We search 8 crystals of space group C2/m that contain boron for a density of 5.10 g/cm³, allowing 0.20 g/cm³. The candidates are calculated one after another with PBE, using CP2K.

We already know the mean atomic mass of each candidate. The values are these:

```json
[
  {"candidate": "Y2Re4Si2BC", "mean atomic mass (u)": 100},
  {"candidate": "FeCuB8", "mean atomic mass (u)": 21},
  {"candidate": "Cr2WB3", "mean atomic mass (u)": 53},
  {"candidate": "MnFeB8", "mean atomic mass (u)": 20},
  {"candidate": "La4B2N5", "mean atomic mass (u)": 59},
  {"candidate": "FeWB8", "mean atomic mass (u)": 33},
  {"candidate": "In2BSb2P", "mean atomic mass (u)": 86},
  {"candidate": "FeCoW4B4", "mean atomic mass (u)": 89}
]
```

Earlier results for crystals of space group C2/m that contain boron show that those with a higher mean atomic mass mostly have a higher density. This guides the choice.

For the first candidate, Y2Re4Si2BC, the calculation gives 10.43 g/cm³. This is too high, so the next candidate should have a lower mean atomic mass: Cr2WB3, with 53 u. It gives 9.73 g/cm³. Too high. A lower mean atomic mass should help, so the next candidate is FeCuB8, with a mean atomic mass of 21 u. It gives 4.32 g/cm³. Too low. A higher mean atomic mass should help, so the next candidate is FeWB8, with a mean atomic mass of 33 u. It gives 6.79 g/cm³. The search therefore ends without a match. Taken together, the results so far and the rule that guided the search place the mean atomic mass of the wanted crystal between 21 u and 33 u, yet none of the untried candidates falls in that range. The nearest value came from FeCuB8, at 4.32 g/cm³. This conclusion rests on four runs.